We look for a longitudinal speed of sound of 4.299 km/s, within 0.060 km/s, among 11 crystals of two elements. The longitudinal speed of sound is calculated with PET-OMAD-S in UPET 0.3.1, one candidate at a time.

First, the volume per atom of every candidate. Earlier calculations give these values:

| candidate | structure | volume per atom (Å³) |
|---|---|---|
| W6Mo | C2/m | 15.657 |
| Zn2Si | antifluorite | 16.391 |
| NiS | NiAs type | 12.741 |
| AgPd3 | Cu3Au type | 15.000 |
| ZrTe | WC type | 23.400 |
| LiPd7 | Fm-3m | 14.231 |
| HfNi | Cmcm | 15.752 |
| ScAg4 | I4/m | 17.148 |
| YAu | CsCl type | 22.320 |
| Zn3Ag5 | Amm2 | 15.553 |
| SrPb | Cmcm | 35.399 |

Earlier results for crystals of two elements link the two properties the opposite way: a larger volume per atom mostly comes with a lower longitudinal speed of sound. This holds for crystals of two elements, and we use it to guide the choice. We begin with ScAg4 and get 4.219 km/s. That is too low. So next we pick a crystal with a smaller volume per atom: Zn2Si, at 16.391 Å³. It gives 4.275 km/s. So the search ends here, after two runs. This is the crystal we wanted.